### Setting the mean nearest-neighbour distance of Cs2YAgF6 (Fm-3m) by adjusting the biaxial strain in the (110) plane

At which biaxial strain in the (110) plane does the mean nearest-neighbour distance of Cs2YAgF6 (Fm-3m) reach 2.405 Å, within 0.001 Å? Calculations with r2SCAN in the unnamed code answer this. We are restricted to runs at 0, +1.5, +3 and +4.5 %.

At 0 %, the first calculation gives 2.413 Å.

Next comes +1.5 %, which gives 2.405 Å. It is chosen because the first run, made at the extreme setting, gave a value that was too high, so only settings on the opposite side are left to try. Since this value lies within the tolerance, no further run is needed.